Which pressure gives RuS2 (Pa-3) a maximum zone-centre phonon frequency without LO shift of 469.5 cm⁻¹, to within 1.0 cm⁻¹? PBEsol runs in SIESTA 5.4.2 settle this. The accessible settings are limited to 0, 3, 6 and 9 GPa.

The first run, at 3 GPa, gives 451.0 cm⁻¹.

The value is below the target, but one run cannot show the direction. At 9 GPa the result is 469.9 cm⁻¹.

This lies within the tolerance of the target, so no further run is needed. Total: two runs.